The task is to find, among 11 crystals that contain aluminium, one whose effective hole mass is 3.2 mₑ within 0.1 mₑ. The effective hole mass comes from SCAN calculations in VASP, run for one candidate at a time.

Here is the band gap of each candidate, taken from earlier calculations:

\begin{tabular}{lr}
\hline
candidate & band gap (eV) \\
\hline
Al3BN4 (Cm) & 4.5 \\
Al2GaAs3 (I-4m2) & 1.6 \\
La2YAlO6 (P3m1) & 3.2 \\
MgAl2SnO6 (R32) & 2.2 \\
Al2AsP (Pmn2\_1) & 2.0 \\
AlGaInAs3 (P3m1) & 0.4 \\
CaTiAl2O6 (P4/mmm) & 0.5 \\
ZrAlAg2BO6 (R3m) & 1.4 \\
AlAuAsI (R3m) & 1.4 \\
ScAlIn2O6 (Cm) & 2.8 \\
AlGa2In2P5 (R3m) & 1.3 \\
\hline
\end{tabular}

In earlier results for crystals that contain aluminium, the band gap and the effective hole mass mostly rise together. A larger band gap therefore points to a larger effective hole mass, and that guides the choice.

First up is La2YAlO6. Its effective hole mass comes out at 3.7 mₑ.

The result is above the target, so I moved to a crystal with a smaller band gap, namely ScAlIn2O6 at 2.8 eV. It gives 3.2 mₑ.

That is within the tolerance, so this crystal is the one being looked for.